**Identifying a crystal with a given volume per atom among crystals of space group P4mm**

We sought to identify which of 14 crystals of space group P4mm has a volume per atom of 27.8 Å³, to within 0.4 Å³, by calculating the volume per atom of one candidate at a time with LDA in VASP.

The following table gives the known mean atomic mass of each candidate.

| candidate | mean atomic mass (u) |
|---|---|
| SnPbO3 | 75 |
| NaSc2NbO6 | 30 |
| In2BiSb | 140 |
| K2TaNbO6 | 45 |
| TaAlCoPt | 115 |
| CsYO2 | 63 |
| NiPdSi2 | 55 |
| TaNbW2CN3 | 87 |
| TiCrRu2N2 | 55 |
| Sr2ZrTiO6 | 41 |
| AlCuO2 | 31 |
| RuMoSi3Ge | 59 |
| Ta3Ag3Sn2 | 138 |
| Ti2V2SiGe | 50 |

In previous work on crystals of space group P4mm, crystals with a higher mean atomic mass were found for the most part to have a larger volume per atom. This observation informed the order in which candidates were examined.

CsYO2 was calculated first, with a volume per atom of 20.1 Å³. With the result below the target, the search moved to TaAlCoPt, whose mean atomic mass is higher at 115 u, and obtained 13.4 Å³. Against expectation, TaAlCoPt took the value further from the target. The mean atomic mass therefore does not determine the outcome on its own, and the search proceeded. Since the value was too low, In2BiSb was calculated next, its mean atomic mass of 140 u being higher. The result was 27.8 Å³. As the value lies within the tolerance, this is the crystal sought, found after three runs.